The aim is to find, among 12 films with (11-20) faces, one with a minimum direct gap of 1.85 eV (tolerance 0.07 eV). Each candidate is calculated in turn with PBEsol+D3(BJ) in SIESTA 5.4.2. The table lists the mean nearest-neighbour distance for each candidate, from previous calculations.

| candidate | crystal structure | film | mean nearest-neighbour distance (Å) |
|---|---|---|---|
| Zn2AsBr(11-20) | R3m | 6.1 Å | 2.403 |
| MgHgS2(11-20) | R3m | 8.1 Å | 2.435 |
| Zn3Cd2S5(11-20) | R3m | 5.9 Å | 2.333 |
| KBiS2(11-20) | R-3m | 6.2 Å | 2.845 |
| Sr2IN(11-20) | R-3m | 7.9 Å | 2.636 |
| CdZnS2(11-20) | P3m1 | 7.9 Å | 2.344 |
| ZnCdSe2(11-20) | R3m | 8.3 Å | 2.468 |
| MgZnO2(11-20) | P3m1 | 4.9 Å | 1.918 |
| CdS(11-20) | wurtzite | 8.3 Å | 2.470 |
| AlInP2(11-20) | R3m | 6.1 Å | 2.397 |
| Cd2HgS3(11-20) | P3m1 | 6.2 Å | 2.479 |
| RbLaF4(11-20) | R-3m | 6.2 Å | 2.381 |

Among films with (11-20) faces, a larger mean nearest-neighbour distance has mostly gone with a smaller minimum direct gap in earlier results, so the search uses that.

I started with RbLaF4(11-20). Result: 5.98 eV. Too high, so next a crystal with a larger mean nearest-neighbour distance: KBiS2(11-20) (2.845 Å), which gives 0.79 eV. The result is too low. Sr2IN(11-20), whose mean nearest-neighbour distance is 2.636 Å and so smaller, gives 1.32 eV. A linear estimate through the last two runs gives about 2.427 Å in mean nearest-neighbour distance. The closest candidate not yet run is MgHgS2(11-20), at 2.435 Å. It gives 1.90 eV. That is close enough to 1.85 eV to be within the tolerance, so this crystal is the one sought.